Finding the volume per atom that gives W (diamond) the wanted pressure

Here we search for the volume per atom that gives W (diamond) a pressure of -8 GPa, within 1 GPa. Each run is a calculation with r2SCAN in the unnamed plane-wave code. One practical point before we go on: calculations can be done only at 22.341, 24.268, 25.255 and 26.226 Å³.

The calculation at 25.255 Å³ comes first and gives -4 GPa. The value so far is too high. Since a smaller volume means a higher pressure, the next run uses 26.226 Å³, and it gives -8 GPa. That is close enough to the target of -8 GPa, so the search stops here after two runs.